For Cd3HgSe4 (Pm), the share of Se replaced by S is sought at which the density comes to 5.699 g/cm³ (within 0.040 g/cm³). The runs use PET-MAD-S 1.6+D3(BJ) in UPET 0.3.1. Runs are possible only at the following settings: 0, 25, 50, 75 and 100 %.

A first run at 0 % yields 6.196 g/cm³.

The value from the first run, taken at an end of the range, is too high. This leaves the settings on one side only, and 50 % comes next, giving 5.880 g/cm³.

Drawing a straight line through the last two results puts the target near 79 %. The run at 75 %, the nearest setting, gives 5.694 g/cm³.

The target 5.699 g/cm³ is met within the tolerance, and the search ends.